Here it is shown how one of 15 films that contain tin can be found with an ionisation energy within 0.080 eV of 4.627 eV. Each calculation is made with PBEsol in VASP and covers a single candidate.

For each candidate, the mean nearest-neighbour distance has been calculated before. The values are as follows.

```
candidate           crystal structure                     film  mean nearest-neighbour distance (Å)
GeSnSb2Te3Se2(010)                 Cm                    5.9 Å                               2.6858
BaSn2PbS4(010)                   C2/m                    6.3 Å                               2.6633
Si2GeSnC2(11-20)                 P3m1                    3.5 Å                               1.9222
Cs2SnI6(111)                    Fm-3m                   13.3 Å                               3.1126
ZnSnSb2(11-20)                    R3m                    4.4 Å                               2.6567
SnSiO4(010)                      Cmmm                   12.9 Å                               1.8493
SnPb4TeS4(11-20)                  R3m                    4.2 Å                               2.7038
Hf3Sn3Se2S10(110)                   –   8 Å, Se at the surface                               2.4530
SnPbTeSe(100)                  P4/nmm                    4.4 Å                               2.8764
CdSnAs2(110)                    I-42d                    4.3 Å                               2.5602
GeSnO4(001)                   P-42_1m                   12.2 Å                               1.9331
Cd2SnO4(010)                        –  10 Å, Cd at the surface                               2.1023
SnS(110)                         Pnma                    7.5 Å                               2.6016
CdSnO3(0001)                      R-3                   10.0 Å                               2.0873
Sn2TeS(010)                        Cm                    4.3 Å                               2.6988
```

For films that contain tin, the mean nearest-neighbour distance and the ionisation energy have mostly moved in opposite directions in earlier results: a larger mean nearest-neighbour distance went with a lower ionisation energy. The next candidate is chosen on this basis. To begin with, the ionisation energy of CdSnAs2(110) is calculated. It is 5.284 eV. The value is too high. The next candidate is therefore SnPbTeSe(100), whose mean nearest-neighbour distance of 2.8764 Å is larger, and 4.609 eV is found for it. This result lies within the tolerance, and the search among the crystals is stopped here after two runs.